### The minimum direct gap across crystals that contain sulfur and the search for a match

We searched 11 crystals that contain sulfur for a minimum direct gap of 2.05 eV (within 0.09 eV). The minimum direct gap of each candidate was computed in turn with SCAN in GPAW 26.7.0. Structural relaxation was carried out separately, with PBEsol, ahead of these calculations. The mean atomic mass of each candidate is already available, as the following table shows.

```
candidate	mean atomic mass (u)
Zn4CdSe4S (Imm2)	72.2
ZnS (P6_3mc)	48.7
Zn3BeS4 (P3m1)	41.7
Zn3CdS4 (P3m1)	54.6
Pb2SeS (Pmn2_1)	131.4
Zn8Se3S5 (P3m1)	57.5
PbS (rock salt)	119.6
Sc2Cu2SeS3 (C2)	49.0
BaS3 (P-42_1m)	58.4
InS (Pnnm)	73.4
MgZn2SeS2 (P3m1)	49.7
```

Earlier results for crystals that contain sulfur show that those with a higher mean atomic mass mostly have a smaller minimum direct gap, and we use this to guide the choice among them. Calculating BaS3 first, we find a minimum direct gap of 1.75 eV. Being below the target, this calls for a candidate with a lower mean atomic mass. ZnS, at 48.7 u, gives 2.73 eV. From a linear estimate based on the last two results, the target corresponds to a mean atomic mass near 55.4 u. The closest remaining candidate is Zn3CdS4 (54.6 u), which yields 2.09 eV. That result lies within the tolerance, which makes this crystal the one sought. The search took three runs in total.